SCAN calculations in GPAW are run on 9 crystals that contain magnesium, one at a time, until one shows a band gap of 1.33 eV within 0.10 eV. Before these calculations, the structures were relaxed with PBE.

The candidates and their known mean atomic masses:

```json
[
  {"candidate": "MgZnSi2O6", "structure": "R3", "mean atomic mass (u)": 24.2},
  {"candidate": "MgZn3O4", "structure": "Pm", "mean atomic mass (u)": 35.6},
  {"candidate": "MgSiO3", "structure": "R-3", "mean atomic mass (u)": 20.1},
  {"candidate": "Mg4TeSeS2", "structure": "Pm", "mean atomic mass (u)": 46.0},
  {"candidate": "MgHgSe2", "structure": "P6_3mc", "mean atomic mass (u)": 95.7},
  {"candidate": "SrMg2Sb2", "structure": "P-3m1", "mean atomic mass (u)": 76.0},
  {"candidate": "Mg2PbSe3", "structure": "P-3m1", "mean atomic mass (u)": 82.1},
  {"candidate": "MgCdSeS", "structure": "P3m1", "mean atomic mass (u)": 61.9},
  {"candidate": "MgZn3Se2S2", "structure": "P3m1", "mean atomic mass (u)": 55.3}
]
```

Earlier results for crystals that contain magnesium show that those with a higher mean atomic mass mostly have a smaller band gap. This guides the choice.

The first calculation, for MgZnSi2O6, gives a band gap of 5.02 eV.

To bring the value down, the next choice has a higher mean atomic mass: SrMg2Sb2, with 76.0 u, giving 1.33 eV.

This is the crystal the search was looking for. It took two runs.